Finding the biaxial strain in the (0001) plane that gives WMoSe4 (P-3m1) a chosen volume per atom

We want to find the biaxial strain in the (0001) plane at which WMoSe4 (P-3m1) has a volume per atom of 20.8 Å³, with a tolerance of 0.1 Å³. To do this, we run GFN1-xTB calculations in tblite at several settings. The calculations can only be run at the following settings: 0, +1.5, +3 and +4.5 %.

The first run, at 0 %, gives 19.3 Å³. The result so far is too low. Since stretching a crystal usually gives it more volume, the next setting should lie on the side that corrects this, so we ran +1.5 %, which gave 19.8 Å³. A linear estimate from the last two runs puts the target at roughly +4.5 %. The nearest setting available is +4.5 %, and the run there yields 20.8 Å³. This result meets the target within the tolerance, so we stopped the search at this point.